Crystals of four elements selected by formation energy

Which of 15 crystals of four elements has a formation energy of −2.7445 eV/atom, to within 0.1000 eV/atom? The formation energy is obtained candidate by candidate from PBEsol calculations in CP2K.

The volume per atom of every candidate is known from earlier calculations and is given in the following table.

```
candidate            volume per atom (Å³)
BaCdSO (Cmcm)                        21.8
LuScTi2O7 (C2/c)                     13.5
TaCrCN (Pmm2)                         9.5
AlGaIn2O6 (Cm)                       11.9
Pd4Te3SeS4 (P1)                      22.3
ZrHf2SnO8 (I-42m)                    11.1
La2ZnGaNi8 (P-6m2)                   14.5
TaSi4Ge4C (Cm)                       19.3
ScPb2PS6 (Fm-3m)                     21.0
InAgTeO (P3m1)                       22.5
Pd2Pt6Si7Ge (Pm)                     15.1
KLiTa2O6 (C2)                        13.6
Ta3SbN4O4 (Cm)                       13.6
Sr2ZrSnO6 (I4/m)                     13.7
Ti3Ta3SiGe2 (P-62m)                  15.9
```

Earlier calculations on crystals of four elements indicate that volume per atom and formation energy mostly rise together: a larger volume per atom usually accompanies a higher formation energy. The candidates are chosen accordingly.

1. The first candidate is InAgTeO, with a formation energy of −0.3657 eV/atom.
2. The value lies above the target. The search therefore moves to KLiTa2O6, with a smaller volume per atom of 13.6 Å³, and obtains −2.7673 eV/atom.

With its result inside the tolerance, this crystal is the one sought, and no further candidates are examined.